# Tuning the volume per atom of WSnO5 (I4mm) through the pressure

To find out at which pressure the volume per atom of WSnO5 (I4mm) equals 18.030 Å³ to within 0.050 Å³, a series of LDA calculations was run in SIESTA 5.4.2. Only the settings 0, 1.5, 3 and 6 GPa were available for the runs.

Starting at 0 GPa, the calculation returns 18.512 Å³. Physics gives a clear hint here: pressure lowers the volume per atom. With the value too high, the next setting to try was 1.5 GPa, and it produced 18.262 Å³. From a linear estimate based on the last two runs, the target should be reached at about 2.9 GPa. Running at the nearest available setting, 3 GPa, gives 18.015 Å³. This meets the target of 18.030 Å³ within the tolerance, which brought the search to an end.